For AlAsO4 (P3_121), I want to know at which biaxial strain in the (0001) plane the band gap equals 6.634 eV to within 0.007 eV. I run GPAW 26.7.0 with PBE0@PBE at a series of settings to find out. All structures were relaxed beforehand with PBEsol, and I kept them fixed for the calculations reported here. I can only run calculations at the following settings: 0, +1.5, +3 and +4.5 %.

I started at 0 %, which gives 6.777 eV. Since the first value, taken at one end of the available settings, was too high, the remaining candidates all lie on a single side. Next comes +1.5 %, and it gives 6.734 eV. Drawing a straight line through the last two results, I estimate the target at roughly +5.0 %. I ran the closest available setting, +4.5 %, and got 6.637 eV. This meets the target: at +4.5 % the result is 6.637 eV, after three runs in total.